The target is a band gap of 0.496 eV ± 0.006 eV for AlGa2Sb3 (I-4m2). The biaxial strain in the (001) plane is varied and each setting is evaluated with PBE+D3(BJ) in Quantum ESPRESSO. The calculations used structures relaxed at the PBEsol level. Calculations are available only at the following settings: -3, -2, -1 and 0 %.

An initial run at 0 % gives 0.408 eV. With the first result, obtained at the end of the range, lying below the target, the remaining candidates all lie on one side. -2 % follows and yields 0.498 eV. This agrees with the target within the tolerance. The search ends after two runs.